Target: a minimum direct gap of 0.675 eV for MgIn4HgS8 (F-43m), within 0.030 eV, to be reached by adjusting the biaxial strain in the (110) plane. Runs use PBEsol in the unnamed plane-wave code. Possible settings: 0, +1.5, +3 and +4.5 % only.

A first calculation at 0 % yields 1.029 eV.
First run at an end of the range: too high. Remaining settings all lie on one side, and +3 % is next, with 0.679 eV.
The search ends with this run, as the result lies within the tolerance.